A volume per atom of 10.30 Å³, within 0.04 Å³, was sought for BaZrAl2O6 (P4/mmm) by varying the pressure. All runs were performed with rigid-ion Morse in LAMMPS. No settings other than 0, 5, 10 and 20 GPa can be used in the calculations.

The calculation at 0 GPa, the first of the series, gave 10.56 Å³.

Because pressure lowers the volume per atom, a value that is too high indicates on which side the next setting should lie. Accordingly, 5 GPa was tried, with a result of 10.31 Å³.

This lies within the tolerance, and the search was ended after two runs.